Calculations with PBEsol in VASP 6.6.1 are used to locate the biaxial strain in the (100) plane at which the mean nearest-neighbour distance of Ta2AsP (Imm2) reaches 2.548 Å to within 0.001 Å. Runs are limited to -0.8, 0, +0.8 and +1.6 %, and no intermediate settings are available.

The first run, at 0 %, gives 2.537 Å.

Physically, stretching a crystal usually moves its atoms apart. As the value so far is too low, the next run was made with +0.8 %, which yields 2.542 Å.

A linear estimate from the last two results places the target near +1.76 %. We therefore run at +1.6 %, the closest available setting, and obtain 2.548 Å.

With this, the target of 2.548 Å is met within the tolerance, and the search stops here.